The task is to determine the strain along [010] under uniaxial stress that brings the volume per atom of WMo3N4 (P2/m) to 10.10 Å³, allowing a deviation of 0.01 Å³. Each run is a PET-MAD-S 1.6 calculation in UPET 0.3.1. Consider only 0, +1, +2 and +3 %, since runs at any other setting are not possible here.

At 0 %, the calculation yields 9.98 Å³. The value so far is too low. Since stretching a crystal usually gives it more volume, the next setting is +1 %. It gives 10.02 Å³. A linear estimate based on the last two runs gives about +3.0 %. At +3 %, the nearest available setting, the result is 10.10 Å³. The tolerance is satisfied, and the search is complete.